Here are 16 crystals that contain tantalum. We want one whose formation energy comes to -2.526 eV/atom, within 0.100 eV/atom. Candidates are calculated one after another with PBEsol in VASP 6.6.1. For every candidate, the mean atomic mass is already known:

```
candidate             mean atomic mass (u)
TiTa (Pmm2)                          114.4
HfTa3C2 (P6_3/mmc)                   124.2
Hf3Ta2Al3 (P6_3/mcm)                 122.3
TaNb5P6 (P-6)                         69.3
Ta2CrWP4 (P3m1)                       90.2
TaWSiC (C2/m)                        101.2
Ba2TaGaO6 (Fm-3m)                     62.1
Ca2TaBiO6 (Amm2)                      56.6
TaNbIr6 (Fm-3m)                      178.4
Zr2HfTaNb4W4 (Pmm2)                  137.4
TaNbCr4 (P6_3mc)                      80.3
Ta2Ni (antifluorite)                 140.2
Sr2TaBiO6 (Amm2)                      66.1
Ta3V2C5 (Immm)                        70.5
Ta3NbO10 (Cm)                         56.8
Ta2Co (antifluorite)                 140.3
```

Among crystals that contain tantalum, a higher mean atomic mass usually goes with a higher formation energy. The search uses this as a guide. The first candidate is TaNbCr4. Its formation energy comes out at -0.062 eV/atom. The result is too high. The next pick is Ca2TaBiO6, with a lower mean atomic mass of 56.6 u. It returns -2.496 eV/atom. The result for Ca2TaBiO6 is -2.496 eV/atom, which meets the target of -2.526 eV/atom. The search needed two runs.